### Finding the biaxial strain in the (0001) plane at which LiIO3 (P6_3) reaches a target refractive index

We seek the biaxial strain in the (0001) plane at which the refractive index of LiIO3 (P6_3) reaches 1.952 within 0.005, using calculations with PBE in VASP. The accessible settings are limited to -2, -1, 0, +1 and +2 %.

We start at 0 %, which gives 1.908. The result is below the target. To find the direction, a second run is made at +1 %, which gives 1.884. A linear estimate from the last two runs puts the target at about −1.8 %. The nearest setting available is −2 %, which gives 1.952. The result matches the target of 1.952 within tolerance, and no further runs are needed.